The aim is to find, among 15 crystals of space group C2/m, one with a density of 5.04 g/cm³, within 0.10 g/cm³. Candidates are calculated one by one with r2SCAN+D4 in VASP.

The candidates and their known mean atomic masses:

| candidate | mean atomic mass (u) |
|---|---|
| Se | 79 |
| Zn3Bi2S2Cl8 | 64 |
| Ga2Se5 | 76 |
| BiI | 168 |
| Bi2Sb2Te3Se3 | 128 |
| As2Se3 | 77 |
| Ga2S5 | 43 |
| Ga2Se2S3 | 56 |
| MgZnO2 | 30 |
| Mg3Bi2S2Cl8 | 56 |
| BiS2 | 91 |
| BiBr | 144 |
| Al3Cu | 36 |
| GaSe | 74 |
| InSe | 97 |

The choice draws on earlier results for crystals of space group C2/m: there, a higher mean atomic mass usually comes with a higher density. The first run, on GaSe, yields 4.84 g/cm³. Too low, so the search moves to a higher mean atomic mass and takes As2Se3 (77 u), which yields 5.30 g/cm³. The value exceeds the target, which points to a lower mean atomic mass. Ga2Se5, with 76 u, gives 5.06 g/cm³. This crystal is the one sought, and the search ends.